Crystals that contain nickel with a desired Debye temperature

This search identifies, among 10 crystals that contain nickel, a crystal whose Debye temperature equals 172.9 K within 8.0 K, calculating one candidate at a time (SevenNet-0, SevenNet 0.13.0).

Previously calculated volumes per atom of the candidates are given below.

\begin{tabular}{lrr}
\hline
candidate & structure & volume per atom (Å³) \\
\hline
NiGe2 & fluorite & 15.834 \\
NbV5Ni2 & P-4m2 & 13.518 \\
Cs2NiPd2Se4 & Fmmm & 29.532 \\
In7Ni4Sb & R3m & 20.030 \\
Al4NiAg3 & R-3m & 15.788 \\
CoNiPd2 & P-6m2 & 13.544 \\
FeNi2Pt12 & I4/m & 14.848 \\
ZrCoNiSi2 & I-4m2 & 13.727 \\
MnFeCo3Ni3 & P-4m2 & 10.954 \\
NiCu4AgSn2 & Pm & 14.928 \\
\hline
\end{tabular}

The choice is guided by earlier results for crystals that contain nickel: those with a larger volume per atom mostly have a lower Debye temperature.

NiCu4AgSn2 is tried first, with a Debye temperature of 217.0 K. The result exceeds the target. Next is NiGe2, with a larger volume per atom of 15.834 Å³, which yields 209.4 K. Since the value lies above the target, we turn to In7Ni4Sb, whose volume per atom is larger at 20.030 Å³. It gives 194.8 K. This is too high, so a crystal with a larger volume per atom follows: Cs2NiPd2Se4 (29.532 Å³), giving 115.0 K. The search ends without a match. The results so far and the guiding rule place the wanted volume per atom between 20.030 Å³ and 29.532 Å³, but no untried candidate falls in this interval. The closest result is that of In7Ni4Sb, at 194.8 K.